## Searching crystals that contain cadmium for a crystal with a given minimum direct gap

We calculate the minimum direct gap of 10 crystals that contain cadmium one by one with PBEsol in VASP 6.6.1 until one reaches 2.2 eV within 0.1 eV.

The table shows the formation energy of every candidate, taken from earlier calculations.

```
candidate            formation energy (eV/atom)
Cd2Ag4GeSnS8 (Pm)                         -0.35
ZnCd3Se4 (Cm)                             -0.57
Mg2ZnCdO4 (P4/mmm)                        -1.92
Be3Cd3SeS5 (Cm)                           -0.71
MgCdTe2 (Cm)                              -0.60
MgCd2O3 (P3m1)                            -1.54
Mg2CdO3 (P-3m1)                           -2.20
Cd2TeSe (Pmc2_1)                          -0.46
Cd2B2O5 (P-1)                             -1.90
Cd4Sn2Te3Se3 (P3m1)                       -0.30
```

Earlier results for crystals that contain cadmium show that those with a higher formation energy mostly have a smaller minimum direct gap, and this guides the choice.

1. The search begins with MgCdTe2. Its minimum direct gap is 1.4 eV.
2. We are below the target and move to a lower formation energy: MgCd2O3, at -1.54 eV/atom, yields 0.2 eV.
3. Against the rule of thumb, MgCd2O3 takes us further from the target. The formation energy is clearly not all that counts, and we go on. To bring the value up, we take Mg2CdO3, a crystal with a lower formation energy of -2.20 eV/atom. The result is 2.2 eV.

The result identifies this crystal as the one sought, which completes the search.